**Setting the pressure for a given density of InCuSnO4 (Pmc2_1)**

The density of InCuSnO4 (Pmc2_1) is to be brought to 7.632 g/cm³, within 0.020 g/cm³, by choice of the pressure. Runs at several settings are calculated with r2SCAN in VASP. The runs are restricted to 0, 2.5, 5, 7.5 and 10 GPa.

The first run is made at 2.5 GPa, and 7.274 g/cm³ is obtained. It is known that pressure raises the density. With the current value too low, the search was therefore moved to 5 GPa, which gave 7.397 g/cm³. Linear estimation from the last two runs points to about 9.8 GPa, so 10 GPa is used as the nearest setting. This yields 7.628 g/cm³. The target of 7.632 g/cm³ is reached within the tolerance. No further settings were tried.

The runs are summarised below in the order in which they were made.

```
pressure (GPa)  density (g/cm³)
2.5                       7.274
5                         7.397
10                        7.628
```